### Search for the biaxial strain in its plane that gives W2Mo2SeS7 (single layer) a target minimum direct gap

The question is at which biaxial strain in its plane the minimum direct gap of W2Mo2SeS7 (single layer) reaches 2.23 eV, within 0.01 eV. Calculations with GLLB-SC in GPAW 26.7.0 answer it. The crystal structures had been relaxed with PBE before these calculations. Calculations can be performed at 0, +0.5, +1 and +2 % and at no other setting.

A first run at 0 % gives 2.26 eV. Step one took the extreme setting. The value came out too high. This leaves settings on a single side. +1 % is chosen next. The result is 2.10 eV. The target is enclosed by the runs at 0 % and +1 %. The next run is placed at +0.5 %. The result is 2.19 eV. The search ends without a match. The target, 2.23 eV, falls between the results for 0 % and +0.5 %. These two settings are adjacent. Neither lies within the tolerance. The best result is 2.26 eV, obtained with 0 %. Interpolating linearly gives about +0.21 %.